This part of the data set asks at which share of Cl replaced by Br the band gap of RbCl (rock salt) reaches 4.63 eV, within 0.03 eV. The answer comes from calculations with PBEsol in VASP. Within this data set, results can only be looked up at 0, 25, 50, 75 and 100 %.

At 50 %, the first calculation gives 4.48 eV. This is too low. With one run it is not yet clear which way to go, so a second run is made at 100 %. It gives 4.22 eV.

The last two runs define a straight line that meets the target at about 21 %. The nearest setting available is 25 %, where the calculation gives 4.65 eV. That lies close enough to the target of 4.63 eV, so no further runs are needed.